## Pressure required for a target lattice parameter a in GeC (wurtzite)

The aim is to find the pressure at which GeC (wurtzite) has a lattice parameter a of 3.2191 Å, to within 0.0010 Å. Calculations were performed with TPSS using VASP 6.6.1. The search is restricted to the computed settings, namely 0, 1.5, 3 and 4.5 GPa.

The first run, at 4.5 GPa, gives 3.1944 Å. As pressure usually shortens the lattice parameters, and the value obtained so far was too low, the search continued with 3 GPa. The result was 3.2024 Å. A straight line through the last two runs reaches the target at about -0.1 GPa. The nearest available setting is 0 GPa, which gives 3.2191 Å. This value lies within the tolerance of the target, and the search stops after three runs.